### Finding the right strain along [0001] under uniaxial stress for a target uniaxial stress of Si5Ge6Pb (P3m1)

We want to find the strain along [0001] under uniaxial stress at which Si5Ge6Pb (P3m1) has a uniaxial stress of -1.00 GPa, to within 0.20 GPa. The calculations use PBE in Quantum ESPRESSO. In this set of calculations, runs are possible at -2, -1, +1 and +2 % and nowhere in between.

We start at +2 % and get 2.07 GPa.
The current value is too high. From physics, more stretching needs more tensile stress, so the search moves on to +1 %. The result is 0.97 GPa.
Drawing a straight line through the last two results, we expect the target at about -0.8 %. At -1 %, the nearest setting we can use, the result is -0.94 GPa.
That is within the tolerance, so the search ends here after three runs.